Screening crystals that contain iridium by maximum zone-centre phonon frequency without LO shift

The task is to find which of 10 crystals that contain iridium has a maximum zone-centre phonon frequency without LO shift of 281.8 cm⁻¹, give or take 20.0 cm⁻¹. Each candidate is calculated in turn with PBEsol, using the unnamed code. To guide the choice, the table below gives the mean atomic mass of each candidate, which is known in advance.

```
candidate   structure  mean atomic mass (u)
Lu4Zn2CuIr       R-3m                 135.8
AgRhIr2          P3m1                 148.8
IrS2           rutile                  85.4
TiIr2WO8         Immm                  62.0
IrRuSiGe         P4mm                  98.5
IrMo3           Pm-3n                 120.0
Sc4Zn2CuIr       R-3m                  70.8
Cu2AgIr        P4/mmm                 106.8
Ca2Ir2O5         Pbam                  60.5
NiIrSi2          Pmm2                  76.8
```

The choice of candidates is guided by what earlier results show for crystals that contain iridium: a higher mean atomic mass usually comes with a lower maximum zone-centre phonon frequency without LO shift.

We start with Ca2Ir2O5. Its maximum zone-centre phonon frequency without LO shift is 669.7 cm⁻¹. To bring the value down toward the target, we take IrMo3, with a higher mean atomic mass of 120.0 u. Its result is 285.8 cm⁻¹. With this, the target of 281.8 cm⁻¹ is met within the tolerance, and the search among the crystals is over.